We sought the strain along [001] under uniaxial stress at which the uniaxial stress of CsSnI3 (cubic perovskite) reaches 0.352 GPa, within 0.080 GPa, using PBEsol calculations in CP2K. Only the settings -2, -1, +1 and +2 % are accessible in the present set of runs.

At -2 %, the initial calculation yields -0.943 GPa. At this stage the result was too low. It is known that more stretching needs more tensile stress, so -1 % was chosen next, giving -0.448 GPa. A straight line through the last two runs reaches the target at about +0.6 %. The nearest available setting, +1 %, gives 0.400 GPa. No further settings were tried, as this value falls within the tolerance. The search thus required three runs.